## Selecting from crystals of space group R3m by effective electron mass

Which of the 14 crystals of space group R3m has an effective electron mass of 0.36 mₑ, within 0.03 mₑ? We calculate the effective electron mass of one candidate after another with PBEsol in CP2K 2026.2. Each candidate has already had its minimum direct gap calculated, and these earlier results are summarised below.

```
candidate    minimum direct gap (eV)
ScZnAlO4                       2.422
Al2Ga3As2P3                    1.145
CaTiO3                         2.946
GaAlAs2                        0.638
CsBrO3                         3.721
Zr2Fe2AsI                      0.642
AlInCdO4                       1.053
Y2GaInN4                       1.123
Zn2Pb3SeS4                     0.731
TiSnPb2O6                      2.332
KBrO3                          3.259
RbBrO3                         3.482
ZnSiN2                         0.587
GaBAsP                         1.106
```

Earlier results for crystals of space group R3m show that those with a larger minimum direct gap mostly have a larger effective electron mass, and we use this to guide the choice of the next candidate.

Beginning with GaAlAs2, we find an effective electron mass of 0.05 mₑ. The value is too low. A larger minimum direct gap should help, so we take TiSnPb2O6, whose minimum direct gap is 2.332 eV, and obtain 0.35 mₑ. The search is thus finished after two runs, since this crystal is the one we set out to find.